This search looked among 10 crystals that contain rubidium for one with a minimum direct gap of 1.14 eV, within 0.10 eV. Candidates were calculated one after another using r2SCAN+D3(BJ) in VASP.

Before the search, the volume per atom of each candidate was already known from earlier calculations:

| candidate | structure | volume per atom (Å³) |
|---|---|---|
| RbMg2AsSe | I-4m2 | 31.436 |
| RbAg2PS4 | I-42m | 22.673 |
| RbNaF2 | R-3m | 16.409 |
| RbSnCl3 | cubic perovskite | 33.096 |
| RbN3 | P4/mmm | 19.036 |
| RbCdCl3 | cubic perovskite | 27.968 |
| Rb2CdCl2F2 | P4/mmm | 26.357 |
| RbLaO2 | R-3m | 19.491 |
| RbPbCl3 | cubic perovskite | 35.182 |
| RbCa2AsSe | I-4m2 | 40.051 |

In earlier results for crystals that contain rubidium, those with a larger volume per atom mostly had a smaller minimum direct gap, and this trend guided the search.

The search began with RbN3, whose minimum direct gap came out as 4.24 eV. The result was above the target, and the next candidate was chosen with a larger volume per atom. This was RbMg2AsSe (31.436 Å³), which gave 1.13 eV. The search ended here, since this crystal was the one being looked for.